We wanted to find the biaxial strain in the (0001) plane at which MoN (NiAs type) had a Fermi velocity of 6.16 ×10⁵ m/s, give or take 0.03 ×10⁵ m/s. For that we ran PBE in Elk. Only the settings 0, +1.5, +3 and +4.5 % are admissible for the calculations.

We opened with a run at 0 %. It returned 6.83 ×10⁵ m/s. That first run, at the outermost setting, gave a value that was too high. Nothing lay past it, so we went the other way to +1.5 %, and the result was 6.66 ×10⁵ m/s.

The direction was right but the step was too short. The next run, further on at +3 %, gave 6.41 ×10⁵ m/s. The linear estimate from the last two runs put the target at about +4.5 %, so we went to +4.5 %, the nearest available setting. That gave 6.15 ×10⁵ m/s. This was close enough to 6.16 ×10⁵ m/s, so no further runs were needed.